For HgGeS (P3m1), the biaxial strain in the (0001) plane is to be found at which the volume per atom comes to 24.34 Å³, with a tolerance of 0.06 Å³. The runs are done with r2SCAN+rVV10 in the unnamed plane-wave code. Runs can be performed at the following settings only: -2.4, -1.2, 0, +1.2 and +2.4 %.

The search is started at 0 %, where 25.00 Å³ results.

It is known that stretching a crystal usually gives it more volume. With the current value too high, the search was therefore moved to −1.2 %, which gave 24.69 Å³.

A straight line through the last two runs reaches the target at about −2.6 %. The nearest available setting, −2.4 %, gives 24.32 Å³.

This result is accepted, as it falls within the tolerance of the target. The search required three runs.